Target: a formation energy of -2.52 eV/atom, within 0.09 eV/atom. Candidates: 11 crystals that contain molybdenum. Method: PBEsol in SIESTA 5.4.2, one calculation at a time. Below is the mean nearest-neighbour distance for each candidate, taken from earlier calculations.

<table>
<tr><th>candidate</th><th>structure</th><th>mean nearest-neighbour distance (Å)</th></tr>
<tr><td>CrMo2</td><td>I4/mmm</td><td>2.61</td></tr>
<tr><td>NbW2Mo3C6</td><td>P3m1</td><td>2.18</td></tr>
<tr><td>TaMo7</td><td>P4/mmm</td><td>2.72</td></tr>
<tr><td>CaMoSnO6</td><td>P312</td><td>2.00</td></tr>
<tr><td>VMoP2</td><td>Imm2</td><td>2.40</td></tr>
<tr><td>HfMoO5</td><td>I4mm</td><td>1.86</td></tr>
<tr><td>Ta2CdMo</td><td>Heusler</td><td>2.83</td></tr>
<tr><td>HfMo3N4</td><td>P-6m2</td><td>2.15</td></tr>
<tr><td>TaWMo2Si8</td><td>I-4m2</td><td>2.62</td></tr>
<tr><td>Mo3Si</td><td>Pm-3n</td><td>2.51</td></tr>
<tr><td>Ta2GaMo</td><td>Heusler</td><td>2.77</td></tr>
</table>

Earlier results for crystals that contain molybdenum show a trend. Those with a larger mean nearest-neighbour distance mostly have a higher formation energy. This guides the choice. The first candidate is TaWMo2Si8. Its formation energy comes out at -0.53 eV/atom. Too high. Next comes a crystal with a smaller mean nearest-neighbour distance, HfMoO5 (1.86 Å). Result: -2.50 eV/atom. The tolerance is met, so this is the crystal we wanted.